**Searching among crystals that contain aluminium for a chosen Young's modulus**

The task is to pick, from 12 crystals that contain aluminium, a crystal with a Young's modulus of 153.04 GPa within 5.00 GPa. We calculate the Young's modulus with PET-OMat-S in UPET, one candidate at a time.

Earlier calculations provide the formation energy of each candidate, and we list these values here.

```
candidate,structure,formation energy (eV/atom)
AlPb2,I4/mmm,0.158
AlIn4Sb4As,Imm2,-0.131
Al7InP4N4,Cm,-0.715
Al2In4As3P3,Pmm2,-0.320
AlGaIn2Sb2As2,Pmm2,-0.188
Al3Ni2Cu3,C2/m,-0.291
Mn4Al8Co2CuAu,Fmmm,-0.347
Al2Cu3Ag,P3m1,-0.032
Al2NiAu,P3m1,-0.167
AlGaInSb3,Imm2,-0.121
Cr5AlSi4,P4/mmm,-0.068
YAlGaN3,Cm,-1.159
```

The choice is guided by a trend seen in earlier results for crystals that contain aluminium: a higher formation energy mostly comes with a lower Young's modulus. Starting with Al2In4As3P3, we obtain 81.97 GPa. The result is too low. Following the rule of thumb, we pick Al7InP4N4, which has a lower formation energy of −0.715 eV/atom, and obtain 152.32 GPa. The result agrees with 153.04 GPa within the tolerance, so this is the crystal that was sought.